## Screening crystals with the spinel structure by band gap

The aim is to find, among 10 crystals with the spinel structure, one with a band gap of 1.6 eV, within 0.1 eV. Candidates are calculated one by one with LDA in FLEUR MaX-R8.1. Atomic positions and cells were first relaxed with PBEsol.

The mean atomic mass of each candidate is already known:

| candidate | mean atomic mass (u) |
|---|---|
| KMo2O4 | 42.14 |
| CaAl2S4 | 31.75 |
| Cr2FeS4 | 41.15 |
| Ge2SiN4 | 32.77 |
| ZnIn2O4 | 51.29 |
| MgIn2O4 | 45.42 |
| Mg2SiO4 | 20.10 |
| MgSc2S4 | 34.64 |
| Sc2ZnS4 | 40.50 |
| Sc2ZnO4 | 31.33 |

In earlier results for crystals with the spinel structure, mean atomic mass and band gap mostly move in opposite directions. A candidate with a higher mean atomic mass is therefore expected to have a smaller band gap.

1. The search starts with Mg2SiO4, which gives 4.9 eV.
2. Too high. Next comes Sc2ZnS4, with a higher mean atomic mass of 40.50 u. Result: 0.3 eV.
3. Linear estimate: a mean atomic mass of about 34.73 u. Nearest remaining candidate: MgSc2S4, at 34.64 u. Result: 1.4 eV.
4. The last two results, joined by a straight line, reach the target at a mean atomic mass of about 33.57 u. Of those left, Ge2SiN4 (32.77 u) is closest. It gives 1.6 eV.

That matches 1.6 eV within the tolerance. The search stops after four runs.